## A hunt through crystals that contain tungsten for a given formation energy

We look among 14 crystals that contain tungsten for a formation energy of -0.5396 eV/atom, within 0.0400 eV/atom. The formation energy is computed for a single candidate at a time, using rev-vdW-DF2 in VASP.

Earlier calculations give the volume per atom of each candidate. The table lists them.

| candidate | volume per atom (Å³) |
|---|---|
| WMoTeSe3 (P-3m1) | 21.72 |
| TiWMo2Te8 (P3m1) | 25.75 |
| WPbTe2S2 (P3m1) | 24.10 |
| W2SeS3 (P-3m1) | 18.62 |
| TiWTe3S (P3m1) | 23.90 |
| W2Sn3Se5S5 (P3m1) | 22.41 |
| WPBr (P-6m2) | 18.39 |
| Ti2VWSi8 (C222) | 13.58 |
| WMoP2I2 (Pmc2_1) | 22.15 |
| W2SeS3 (P-6m2) | 18.61 |
| WMo3Te7S (Pm) | 24.75 |
| NbW3S8 (P-6m2) | 18.24 |
| WMo3Te6Se2 (P3m1) | 24.07 |
| VWMo2S8 (Imm2) | 17.62 |

Earlier results give a useful hint, at least for crystals that contain tungsten. The volumes per atom and formation energies mostly move together. So a candidate with a larger volume per atom likely has a higher formation energy.

W2SeS3 (P-6m2) comes first. It gives -0.8560 eV/atom. To bring the value up, we need a larger volume per atom. WMoTeSe3 has 21.72 Å³ and gives -0.4691 eV/atom. Too high. W2SeS3 (P-3m1) has a smaller volume per atom, namely 18.62 Å³, so it comes next. It gives -0.8559 eV/atom. The search has not found the crystal it was after. Its volume per atom should be between 18.62 Å³ and 21.72 Å³, judging by the results so far and by the rule that steered the search. None of the candidates not yet tried lies there. The nearest result was for WMoTeSe3, at -0.4691 eV/atom.